This example searches 13 crystals that contain selenium for a minimum direct gap of 3.190 eV, within 0.100 eV. Using VASP 6.6.1 with HSE06, we calculate the candidates one by one. Before these calculations, the structures had been relaxed with another method, r2SCAN. The table below gives the known mean atomic mass of each candidate.

| candidate | structure | mean atomic mass (u) |
|---|---|---|
| Sr2Au2SeSF2 | P4mm | 89.78 |
| Pb3TeSe2 | P2/m | 151.19 |
| Zn3PbTe2Se2 | Pm | 102.06 |
| BeSe | NiAs type | 43.99 |
| Pb8Te4SeS3 | R-3m | 146.45 |
| Hf2SeN2 | P-3m1 | 92.79 |
| Mg4Hg2TeSe5 | P3m1 | 85.07 |
| SnPb2Se3 | Immm | 128.34 |
| Cd5HgTe4Se2 | P3m1 | 119.25 |
| VCu3Se2S2 | Cmm2 | 57.96 |
| MgAl2Se4 | I-42m | 56.31 |
| GeSe | rock salt | 75.80 |
| MgSiSe3 | R-3 | 57.86 |

Among crystals that contain selenium, earlier results show a general pattern: where the mean atomic mass is higher, the minimum direct gap is mostly smaller. This helps guide the search. First we calculate GeSe and obtain 0.159 eV. As the value falls short of the target, a crystal with a lower mean atomic mass is chosen next. This is BeSe, at 43.99 u, and the result is 3.296 eV. Joining the last two results with a straight line points to a mean atomic mass near 45.06 u. The closest remaining candidate is MgAl2Se4, at 56.31 u, which yields 3.167 eV. Since the result lies within the tolerance of the target, this is the crystal we were searching for.